### A target ionisation energy among films that contain arsenic

Among 8 films that contain arsenic, we look for one with an ionisation energy of 4.4 eV, to within 0.1 eV. Calculations use PBE in VASP 6.6.1, one candidate per run. Before these calculations, the structures were relaxed with LDA.

We start from the band gap of each candidate, known from earlier calculations:

```
candidate        crystal structure    film  band gap (eV)
AlGaSbAs(11-20)               P3m1   8.3 Å            1.0
LiAsO3(11-20)                  R-3   9.6 Å            3.0
B6AsP2N3(10-10)               P31m  13.0 Å            0.2
Sn2AsI(11-20)                 R-3m   4.2 Å            0.8
GaAlAs2(010)                    Cm   9.9 Å            1.4
AlBAs2(11-20)                  R3m  16.4 Å            0.2
Ga3AsP2(100)                 I-4m2   3.9 Å            1.7
SbAs(11-20)                    R3m   6.1 Å            0.2
```

Earlier results for films that contain arsenic show that those with a larger band gap mostly have a higher ionisation energy. We use this to guide the choice. We start with GaAlAs2(010). Its ionisation energy comes out as 5.3 eV. That result is too high, so a crystal with a smaller band gap comes next: Sn2AsI(11-20), whose band gap is 0.8 eV. It gives 4.4 eV. The result is close enough to 4.4 eV, so we have found the crystal we were after.